### Memo: share of Ti replaced by Hf needed to reach a target density for Y4Ti3SnO14 (R-3m)

Target: a density of 6.69 g/cm³ for Y4Ti3SnO14 (R-3m), within 0.10 g/cm³. The setting varied is share of Ti replaced by Hf, and the density is calculated with PBEsol using GPAW 26.7.0. Only the following settings can be checked: 0, 33.3, 66.7 and 100 %.

First, at 33.3 %: 6.05 g/cm³.

Too low. With only one point the direction is unclear, so 0 % was tried next, giving 5.38 g/cm³.

Drawing a straight line through the last two results puts the target near 65 %. At 66.7 %, the nearest setting available, the result is 6.69 g/cm³.

The result meets the target (6.69 g/cm³) within tolerance. Search complete.

The table below gives every run from this memo, in order of execution.

```
share replaced (%)  density (g/cm³)
33.3                           6.05
0                              5.38
66.7                           6.69
```